Goal: a formation energy of -1.2186 eV/atom, within 0.0200 eV/atom, among 11 crystals that contain cobalt. The formation energy comes from PBEsol calculations in the unnamed plane-wave code, one candidate at a time. Earlier calculations provide the mean nearest-neighbour distance for all candidates, listed here.

```
candidate    structure  mean nearest-neighbour distance (Å)
Mn2CoNi12Pt     I4/mmm                               2.4645
Co2Ru3Si10      I4/mmm                               2.3561
CoCu3             Cmcm                               2.4361
Mn4Co3Pt        P4/mmm                               2.4729
Zn3CoO4             Pm                               1.9560
CoCuAg2         P4/mmm                               2.6904
Co3Pd2Si10        C2/m                               2.2999
CoNi2Rh           C2/m                               2.4835
MnCoNi2           Pmmm                               2.4397
FeCo2Ni           P3m1                               2.4366
TiCo6Mo          P-6m2                               2.4380
```

Earlier results for crystals that contain cobalt show that those with a larger mean nearest-neighbour distance mostly have a higher formation energy. This guides the choice of the next candidate. First candidate: TiCo6Mo, with a formation energy of -0.2086 eV/atom. Too high, so I pick Zn3CoO4, whose mean nearest-neighbour distance is smaller at 1.9560 Å. Its result is -1.2252 eV/atom. With this, the crystal that meets the target of -1.2186 eV/atom is found, and the search ends.